# Finding the pressure at which In2TeS (R-3m) reaches a target density

The density of In2TeS (R-3m) depends on the pressure. Using PET-OMAD-S in UPET, we search for the setting that brings it to 6.369 g/cm³, within 0.020 g/cm³. Calculations can be carried out only at the following settings: 0, 1, 2 and 4 GPa.

At 4 GPa, the calculation yields 6.798 g/cm³. The value obtained so far is too high. Since pressure raises the density, the next run uses 1 GPa, which gives 6.489 g/cm³. According to a straight line through the last two points, the target lies at roughly -0.2 GPa. At 0 GPa, the nearest available setting, the value is 6.365 g/cm³. The result falls within the tolerance, and the search stops after three runs.